**Selection of crystals of two elements by band gap**

The aim is to identify, among 8 crystals of two elements, a crystal whose band gap is 7.1 eV within 0.2 eV. Calculations with TPSSh in VASP are performed on one candidate at a time. Structural relaxation preceded these calculations and was performed with HSE06.

The following table lists the candidates together with their mean atomic mass, which is already known.

\begin{tabular}{lr}
\hline
candidate & mean atomic mass (u) \\
\hline
SnO2 (P6\_222) & 50 \\
SiO2 (P6\_222) & 20 \\
GaAs (wurtzite) & 72 \\
Ta2O5 (C2/m) & 63 \\
Li2O (antifluorite) & 10 \\
K2O (antifluorite) & 31 \\
ZnTe (P6\_422) & 96 \\
ZnO (wurtzite) & 41 \\
\hline
\end{tabular}

In crystals of two elements, a higher mean atomic mass has usually been associated with a smaller band gap. This observation, limited to crystals of two elements, guides the order in which candidates are examined.

For ZnTe, the first candidate, the band gap is found to be 1.1 eV. This result is too low, so a crystal with a lower mean atomic mass is taken next: SiO2, whose mean atomic mass is 20 u. It gives 7.1 eV. This crystal thus satisfies the condition of the search, which ends here.